For MgSnO2 (P2_1/m), I searched for the strain along [010] under uniaxial stress that gives a minimum direct gap of 2.25 eV within 0.01 eV, using PBEsol in Quantum ESPRESSO. The setting can only take the values -1, -0.5, 0, +0.5 and +1 %.

The initial calculation at 0 % gives 2.29 eV. That is too high, and one run does not show which direction helps, so I ran +1 % as well: 2.35 eV.

The last two runs, joined by a straight line, reach the target at roughly -0.67 %. At -0.5 %, the nearest possible setting, the result is 2.26 eV. This meets the target within the tolerance. Total: three runs.